Calculations with PBEsol in Quantum ESPRESSO were used to determine the pressure at which the entropy at 298 K of Pd (fcc) reaches 33.96 J/(K·mol of atoms), within 0.10 J/(K·mol of atoms). No settings other than 0, 2, 4, 6 and 8 GPa were considered in the calculations.

At 2 GPa, the first run yields 35.37 J/(K·mol of atoms). This is too high, and the direction cannot be told from one run, so a second run is made at 4 GPa, giving 34.88 J/(K·mol of atoms).

By a linear estimate from the last two runs, the target lies at about 7.8 GPa. The run is made at the nearest available setting, 8 GPa, and gives 33.97 J/(K·mol of atoms). This value lies within the tolerance, so the search was concluded after three runs.

The runs are summarized in the following table in the order in which they were made.

| pressure (GPa) | entropy at 298 K (J/(K·mol of atoms)) |
|---|---|
| 2 | 35.37 |
| 4 | 34.88 |
| 8 | 33.97 |